We searched 15 films with (110) faces for one with an electron affinity of 2.694 eV, to within 0.100 eV. Candidates were calculated one after the other with r2SCAN in VASP 6.6.1. The crystal structures used here had been relaxed beforehand with PBEsol.

From earlier calculations, the band gap of each candidate is known. We list these values here.

```
candidate	crystal structure	film	band gap (eV)
Al2GaN3(110)	–	9 Å, Ga at the surface	0.64
Lu2Si2O7(110)	C2/m	15.8 Å	4.84
InAs(110)	–	13 Å, As at the surface	0.91
InAlN2(110)	I-42d	10.0 Å	1.38
In2SbP(110)	–	8 Å, Sb at the surface	0.71
BAs(110)	–	14 Å, As at the surface	0.55
LaSb(110)	rock salt	4.6 Å	1.05
BaZnF4(110)	Cmc2_1	8.0 Å	5.26
KHS(110)	P2_1/m	9.5 Å	3.87
InP(110)	zinc blende	6.2 Å	0.81
BaTe(110)	rock salt	19.7 Å	1.54
GeSnTe2(110)	P4/mmm	12.2 Å	0.33
SiGe(110)	zinc blende	7.8 Å, H-capped	1.49
YbH2(110)	Pnma	7.4 Å	3.26
AlSb(110)	–	9 Å, Sb at the surface	0.90
```

The choice is guided by earlier results for films with (110) faces: those with a larger band gap mostly have a smaller electron affinity.

The search begins with BaZnF4(110). Its electron affinity is 1.155 eV.

This is too low, so the next candidate should have a smaller band gap. We chose YbH2(110), with a band gap of 3.26 eV, which gives 1.610 eV.

Too low a value calls for a smaller band gap. The next candidate is BaTe(110), at 1.54 eV, and it gives 2.540 eV.

A linear estimate from the last two results places the target near a band gap of 1.26 eV. The closest remaining candidate is InAlN2(110), at 1.38 eV, which gives 4.132 eV.

Since the result is too high, we moved to a larger band gap and calculated SiGe(110) (1.49 eV), obtaining 3.258 eV.

The search did not yield a suitable crystal for the target of 2.694 eV. Based on the values obtained and the rule used to choose candidates, such a crystal should have a band gap between 1.49 eV and 1.54 eV. There is no untried candidate in this range. The nearest value was that of BaTe(110), 2.540 eV.